Cd6TeSe2S3 (P3m1): matching a target volume per atom by adjusting the biaxial strain in the (0001) plane

Our aim is a volume per atom of 28.88 Å³ for Cd6TeSe2S3 (P3m1), within 0.05 Å³. The setting to vary is the biaxial strain in the (0001) plane, and each run is a PBE calculation in GPAW. Runs can be done at -1.5, -0.75, 0, +0.75 and +1.5 %, but not at any setting in between or beyond.

The search begins at −1.5 %, with a result of 28.16 Å³. The value we have is too low, and we know that stretching a crystal usually gives it more volume. That points us to 0 %. This run gives 28.66 Å³. From a straight line through the two latest results, the target should be reached at about +0.66 %. Running at +0.75 %, the nearest option, gives 28.90 Å³. That falls close enough to 28.88 Å³, and the search is done.